The question is at which strain along [001] under uniaxial stress the volume per atom of MgF2 (rutile) reaches 10.77 Å³, within 0.01 Å³. I answer it with LAK calculations in VASP. Keep in mind that the setup allows -2, -1, 0, +1 and +2 % and nothing else.

Starting at +2 %, I get a value of 10.82 Å³. At this point the result is too high, and stretching a crystal usually gives it more volume. That points to 0 %, and the run there gives 10.72 Å³. The linear estimate from the last two runs puts the target at about +1.0 %. At +1 %, the closest setting I can use, the value is 10.77 Å³. That is within the tolerance, and the search stops here.

The table below lists all the runs I describe above, in the order I ran them.

```
strain (%)  volume per atom (Å³)
2                          10.82
0                          10.72
1                          10.77
```